# Screening crystals that contain oxygen for a target Debye temperature

Among 13 crystals that contain oxygen, we searched for one with a Debye temperature of 247.58 K, within 20.00 K, calculating one candidate at a time with MACE 0.3.16 at the MACE-MPA-0 level. Earlier calculations provide the volume per atom for every candidate, as summarized below.

```
candidate,structure,volume per atom (Å³)
MgZn2CdO4,P1,14.03
CaLaAl2O6,Fm-3m,10.91
Hf3NbO8,P2/m,12.67
HfTi2MoO8,C2/m,11.62
HfSi2SnO8,Pm,10.22
InAuO2,R-3m,15.57
LiTaO2,P6_3/mmc,9.86
ZrSi2O6,C2/c,13.32
Li2O,antifluorite,8.45
YMg2PO6,Cc,11.78
Ge3Sn9O16,C222,15.75
YScGa2O6,P2_1/c,12.17
Sn9Pb3O16,C222,18.36
```

Since earlier results for crystals that contain oxygen show that a larger volume per atom mostly goes with a lower Debye temperature, the candidates are chosen with this in mind.

1. The search starts with HfSi2SnO8, which yields a Debye temperature of 660.83 K.
2. With the result above the target, we turned to Ge3Sn9O16, whose volume per atom of 15.75 Å³ is larger, and found 250.73 K.

This matches the target of 247.58 K within the tolerance, so this crystal is the one in question.